Here the question is which of 12 crystals that contain tin gives a longitudinal speed of sound of 7.6 km/s. A deviation of 0.2 km/s is allowed. The longitudinal speed of sound is calculated candidate by candidate, using SevenNet-0 in SevenNet.

The mean nearest-neighbour distance of every candidate is known from earlier calculations. Here they are.

\begin{tabular}{lrr}
\hline
candidate & structure & mean nearest-neighbour distance (Å) \\
\hline
Hf2SiSnO8 & I-4m2 & 1.85 \\
Sn6Te5Se & C2/m & 3.11 \\
SnSe & rock salt & 3.03 \\
Cu2AuSn3 & P6\_3/mmc & 2.66 \\
LiGaSn2O6 & R3 & 2.03 \\
CuAgPdSn & Pm & 2.76 \\
Mg4SiSnO8 & C2/m & 1.92 \\
Sr6SnPbO2 & Fm-3m & 2.82 \\
Si5Ge6Sn & Pmm2 & 2.44 \\
Ba3Nb2SnO9 & P-3m1 & 2.26 \\
Mn5CoSn6 & Immm & 2.68 \\
SiGeSn2O8 & Immm & 1.88 \\
\hline
\end{tabular}

The choice is guided by earlier results. In crystals that contain tin, the mean nearest-neighbour distance and the longitudinal speed of sound mostly move in opposite directions. A larger mean nearest-neighbour distance points to a lower longitudinal speed of sound. Sn6Te5Se is calculated first. The result is 3.3 km/s. Too low. The next candidate needs a smaller mean nearest-neighbour distance. That is Mg4SiSnO8, at 1.92 Å. Its result is 7.6 km/s. The search ends here. This crystal is the one sought.